We looked for a crystal among 12 crystals of space group R-3 whose volume per atom is 22.7 Å³, with a tolerance of 0.5 Å³. Each candidate was calculated in turn with PET-OMat-S in UPET.

Here is the mean atomic mass of each candidate, which is known before the search starts.

| candidate | mean atomic mass (u) |
|---|---|
| Cd2SiGeO6 | 42.15 |
| ScInF6 | 34.22 |
| CdTiO3 | 41.65 |
| CaLi3MnN3 | 19.73 |
| CaLi3MnP3 | 26.09 |
| CaLi3MnAs3 | 42.58 |
| Ge3SnO8 | 38.72 |
| Zr3Hf3AlSn | 119.35 |
| Li3SbSe3 | 54.21 |
| Ba2CuB6O12 | 28.34 |
| NiWF6 | 44.57 |
| MgTiSe3 | 61.82 |

Among crystals of space group R-3, earlier results show that a larger volume per atom is mostly found where the mean atomic mass is higher. This guided our choice.

First we calculated ScInF6: 16.8 Å³. The value is below the target, so we picked MgTiSe3, which has a higher mean atomic mass (61.82 u). Its result is 22.6 Å³. Since this is within the tolerance of the target, we can stop here.